Screening crystals of space group Cmcm that contain oxygen by maximum atomic spin moment

The target was a maximum atomic spin moment of 1.53 μB, within 0.10 μB, among 9 crystals of space group Cmcm that contain oxygen. Calculations used PBE in the unnamed plane-wave code, one candidate at a time. For reference, the candidates' volumes per atom from earlier calculations were as follows.

<table>
<tr><th>candidate</th><th>volume per atom (Å³)</th></tr>
<tr><td>VPO4</td><td>11.113</td></tr>
<tr><td>CuSeO4</td><td>12.739</td></tr>
<tr><td>NiAgO2</td><td>11.672</td></tr>
<tr><td>FeAgO2</td><td>12.668</td></tr>
<tr><td>Mn4O5</td><td>10.398</td></tr>
<tr><td>Fe4O5</td><td>10.132</td></tr>
<tr><td>Na2FeO4</td><td>14.211</td></tr>
<tr><td>RbKNiO2</td><td>22.274</td></tr>
<tr><td>CoSO4</td><td>11.636</td></tr>
</table>

Earlier results for crystals of space group Cmcm that contain oxygen showed that those with a larger volume per atom mostly had a smaller maximum atomic spin moment. This trend guided the choice of candidates.

Candidate 1, CuSeO4, gave a maximum atomic spin moment of 0.64 μB. Below target, so the search moved to a smaller volume per atom: Mn4O5 (10.398 Å³) gave 4.01 μB. A straight line through the last two results put the target at a volume per atom of about 12.121 Å³. Of the remaining candidates, NiAgO2 came nearest (11.672 Å³) and gave 0.68 μB. A straight line through the two latest results set the target near a volume per atom of 11.347 Å³, so VPO4, at 11.113 Å³, was calculated next. It gave 1.50 μB. With this result inside the tolerance, the crystal was identified and no further candidates were examined. The search used four runs.